### Setting share of Ge replaced by Si for a target formation energy in GeO2 (Pbcn)

The question is at which share of Ge replaced by Si the formation energy of GeO2 (Pbcn) reaches -2.7538 eV/atom, within 0.0500 eV/atom. Calculations with r2SCAN in VASP 6.6.1 answer it. The permitted settings are 0, 25, 50, 75 and 100 %. Runs at other settings are not possible.

A first calculation at 0 % yields -1.8278 eV/atom. The first setting tried was the outermost one available. The value it produced was too high. Only one direction is left open. The next run uses 25 % and returns -2.0735 eV/atom.

By a linear estimate, the target lies near 94 %. The next run uses 100 %, which is nearest. It gives -2.8603 eV/atom. The target lies between the results at 25 % and 100 %. The next run is at 75 %, between the two. It gives -2.5883 eV/atom. Between 75 % and 100 % there is no further setting. Their results enclose the target of -2.7538 eV/atom. Each misses the tolerance. The best available result is -2.8603 eV/atom, from 100 %. Interpolating linearly gives about 90 % for the target.